**Tuning the volume per atom of Ga2TeSe (R3m) through the biaxial strain in the (0001) plane**

The biaxial strain in the (0001) plane is varied until the volume per atom of Ga2TeSe (R3m) lies within 0.10 Å³ of 26.31 Å³. The volume per atom is obtained with r2SCAN+D3(BJ) in VASP 6.6.1. Only the settings -3.6, -2.4, -1.2 and 0 % are available for calculation.

Starting at −2.4 %, the result is 26.54 Å³.

The last result was too high. The relevant physical fact is that stretching a crystal usually gives it more volume. Accordingly, −3.6 % was chosen next. This run gave 26.04 Å³. The search ends without a setting that meets the tolerance. The two neighbouring settings −3.6 % and −2.4 % bracket the target of 26.31 Å³. Their results both lie outside the tolerance. The closest result is 26.54 Å³, obtained with −2.4 %. Interpolating linearly between them gives about −3.0 %.